I want the share of Al replaced by B at which AlP (zinc blende) has a lattice parameter a of 4.78 Å, to within 0.05 Å. To find it, I run PBEsol calculations in the unnamed plane-wave code. Runs are only possible at 0, 25, 75 and 100 %.

My first calculation is at 25 %, and the result is 5.24 Å. This is too high, and one run does not tell me which way to go, so I try 75 %. It gives 4.78 Å. The result lies within the tolerance, and I end the search.